Which of 8 crystals of space group P6_3/mmc has a minimum direct gap of 4.917 eV, to within 0.200 eV? To answer this, the minimum direct gap is calculated candidate by candidate with LDA, using ABINIT. The structures used here were not relaxed in the present calculations but had previously been relaxed with r2SCAN.

The candidates are listed below together with their mean atomic mass, which is known beforehand.

```
candidate  mean atomic mass (u)
SiO2                         20
NaS                          28
InTlS2                       96
C                            12
ScN                          29
BaO                          77
YN                           51
ScTlS2                       78
```

For crystals of space group P6_3/mmc, earlier results indicate that a higher mean atomic mass mostly comes with a smaller minimum direct gap, so the next candidate is picked accordingly.

For YN, with which the search opens, the result is 0.884 eV.

This is too low, so the next candidate should have a lower mean atomic mass. We choose C, whose mean atomic mass is 12 u, and obtain 4.962 eV.

After two runs, C is found to meet the target of 4.917 eV, with a value of 4.962 eV.